Finding the right biaxial strain in the (001) plane for a target volume per atom of Co3Ni2Si10 (C2/m)

Using PBEsol in VASP 6.6.1, we search for the biaxial strain in the (001) plane that gives Co3Ni2Si10 (C2/m) a volume per atom of 12.033 Å³, within a tolerance of 0.030 Å³. Keep in mind that the runs are limited to -4.5, -3, -1.5 and 0 %.

At 0 %, the first result is 12.606 Å³.
The current value is too high. From physics, stretching a crystal usually gives it more volume, so the search moves on to -3 %. The result is 12.209 Å³.
Drawing a straight line through the last two results, we expect the target at about -4.3 %. At -4.5 %, the nearest setting we can use, the result is 12.014 Å³.
This lands close enough to 12.033 Å³, and we stop.